Calculations with PET-OMAD-S in UPET search 12 crystals that contain aluminium for a longitudinal speed of sound of 6.10 km/s, within 0.10 km/s. One candidate is calculated at a time.

The table below gives the known mean atomic mass of every candidate.

```
candidate           mean atomic mass (u)
Al3Ga3Sb2As3P (Cm)                  65.8
Al2In2SbAs3 (R3m)                   78.8
Al3Ga2AsP4 (R3m)                    41.9
ZnAl2Se4 (I-4)                      62.2
NbAl2Ru3 (P4/mmm)                   75.0
InAlN2 (P3m1)                       42.5
Al3Ga2InAs4P2 (P1)                  58.1
AlB4Sb2As3 (Imm2)                   53.9
AlGa2N3 (I-4m2)                     34.7
Al3SbAs2 (I-4m2)                    58.8
Al4Ru3Os (Im-3m)                    75.2
Al2Ga3InN6 (P-4m2)                  38.5
```

The search was guided by earlier results for crystals that contain aluminium. In these, the longitudinal speed of sound is mostly lower where the mean atomic mass is higher.

The search begins with Al3SbAs2, which gives 5.14 km/s.

The value is too low. The search moves to a lower mean atomic mass. InAlN2, with 42.5 u, gives 6.82 km/s.

The last two results define a straight line. It reaches the target near a mean atomic mass of 49.5 u. AlB4Sb2As3, with 53.9 u, is closest. It yields 6.08 km/s.

This is the crystal that was looked for. No further crystals were checked.